Selection of a crystal by minimum direct gap from crystals that contain magnesium

The task was to identify which of 10 crystals that contain magnesium has a minimum direct gap of 0.975 eV within 0.100 eV. The minimum direct gap was computed successively for individual candidates with LDA in CP2K. Earlier calculations provide the volume per atom for all candidates, as summarised below.

<table>
<tr><th>candidate</th><th>structure</th><th>volume per atom (Å³)</th></tr>
<tr><td>MgHgTe2</td><td>R3m</td><td>33.484</td></tr>
<tr><td>CsKMgSe2</td><td>P-4m2</td><td>32.745</td></tr>
<tr><td>Mg2TeSe</td><td>I-42d</td><td>29.282</td></tr>
<tr><td>MgSnO2</td><td>Cm</td><td>16.528</td></tr>
<tr><td>MgZnHgS3</td><td>P3m1</td><td>21.852</td></tr>
<tr><td>KMgP</td><td>P4/nmm</td><td>23.852</td></tr>
<tr><td>MgGeO3</td><td>R-3</td><td>9.531</td></tr>
<tr><td>MgAl2H8</td><td>P-3m1</td><td>11.472</td></tr>
<tr><td>Mg2Zn2SeS3</td><td>P3m1</td><td>21.261</td></tr>
<tr><td>MgSnO3</td><td>R-3</td><td>11.050</td></tr>
</table>

Among crystals that contain magnesium, a larger volume per atom has mostly been found together with a smaller minimum direct gap in earlier results, and the selection of candidates was guided accordingly.

The calculation for Mg2TeSe, taken first, gives 2.115 eV.

With the value above the target, the search moved to MgHgTe2, a crystal with a larger volume per atom (33.484 Å³), which gives 0.315 eV.

Fitting a straight line to the last two points, the target corresponds to a volume per atom near 31.943 Å³. CsKMgSe2, at 32.745 Å³, is the nearest candidate left and yields 1.718 eV.

The search concluded without a match. On the basis of the results obtained and the rule that guided the selection, the desired crystal should have a volume per atom between 32.745 Å³ and 33.484 Å³, but none of the untried candidates falls within this interval. The closest result was that of MgHgTe2, at 0.315 eV.